The target is a mean nearest-neighbour distance of 2.6988 Å, with a tolerance of 0.0100 Å. The candidates are 12 crystals of space group Pm. The mean nearest-neighbour distance comes from PBE+D3(BJ) calculations in VASP 6.6.1, one crystal at a time. Known values of mean atomic mass for the candidates:

| candidate | mean atomic mass (u) |
|---|---|
| ZrHf3Te2Se6 | 112.98 |
| Sb4Te5S | 115.71 |
| LuNbSe6 | 92.71 |
| W3MoTe2S6 | 91.25 |
| TaReMo2Te4S4 | 99.81 |
| Ti2AsPCl2 | 45.42 |
| GaInTe2 | 109.94 |
| ZrPtP2F2 | 64.37 |
| TaW3Te5Se3 | 133.95 |
| Nb2W2Se3S5 | 79.23 |
| HfSnTe2Se2 | 118.39 |
| WMo3Se5S3 | 80.23 |

Earlier data on crystals of space group Pm link the mean atomic mass to the mean nearest-neighbour distance. A higher mean atomic mass there mostly means a larger mean nearest-neighbour distance. This directs the search. The search starts with W3MoTe2S6. The result is 2.4526 Å. Below the target. The search turns to HfSnTe2Se2, whose mean atomic mass is 118.39 u, a higher value. Its result is 2.7438 Å. By a straight line through the last two results, the target lies at a mean atomic mass of about 114.20 u. Among those not yet calculated, ZrHf3Te2Se6 is closest, with 112.98 u. Its result is 2.6980 Å. That is close enough to 2.6988 Å. This crystal is the one looked for.